Finding the strain along [0001] under uniaxial stress that gives AlN (P6_3/mmc) a chosen volume per atom

Runs with PBE in VASP are used to find the strain along [0001] under uniaxial stress that brings the volume per atom of AlN (P6_3/mmc) to 10.004 Å³, within 0.010 Å³. Calculations are available only at -2.4, -1.2, 0, +1.2 and +2.4 %.

A first run at 0 % yields 9.946 Å³. +2.4 % comes next and gives 10.070 Å³. It was chosen because the value so far is too low and stretching a crystal usually gives it more volume. The last two runs, joined by a straight line, point to about +1.1 %. At +1.2 %, the nearest available setting, the value is 10.007 Å³. That is close enough to 10.004 Å³. The search needed three runs in all.

All runs described above are collected here in order.

```
strain (%),volume per atom (Å³)
0,9.946
2.4,10.070
1.2,10.007
```